This section looks for the pressure that brings the lattice parameter a of WMoO6 (Amm2) to 7.484 Å within 0.003 Å. Each run is a vdW-DF2 calculation in SIESTA 5.4.2. The available settings are 0, 1.5, 3, 4.5 and 6 GPa. Nothing in between can be computed.

At 0 GPa, our first calculation gives 7.507 Å. The result so far is too high. Since pressure usually shortens the lattice parameters, the next run uses 1.5 GPa, which gives 7.498 Å. Fitting a straight line to the last two points gives about 3.8 GPa. The closest setting we can use is 4.5 GPa, with a result of 7.469 Å. The linear estimate from the last two runs is about 2.9 GPa. At 3 GPa, the nearest available setting, we get 7.483 Å. This value is close enough to the target, and we stop after four runs.